Ag4TeSe5 (I4/m): vary share of Se replaced by S until the lattice parameter a is 8.4702 Å (tolerance 0.0100 Å). Calculated with PBEsol using VASP 6.6.1. Runs are available only at 0, 40, 60, 80 and 100 %.

Run 1, at 40 %: 8.5872 Å.

High by more than the tolerance. Second point at 60 %: 8.5009 Å.

The last step helped but did not reach the target, so 80 % is next. It gives 8.4493 Å.

Result: no setting qualifies. Closest is 80 % with 8.4493 Å. The target of 8.4702 Å lies between the values for 60 % and 80 %, two neighbouring settings, and interpolating linearly between them places it at about 72 %.